The aim is a uniaxial stress of -1.76 GPa for Al4CuAu (Cccm), within 0.30 GPa, by changing the strain along [100] under uniaxial stress. Each setting was calculated with MACE-MPA-0, using MACE. Since the calculations can only be done at -2.4, -1.2, +1.2 and +2.4 %, the question really comes down to which of these settings gets closest.

I started at +2.4 %, which gives 2.64 GPa. The current result is too high, and more stretching needs more tensile stress. Putting those two together, the next setting to try was -1.2 %. It gave -1.73 GPa. Since this is within the tolerance, the search is finished, with two runs in total.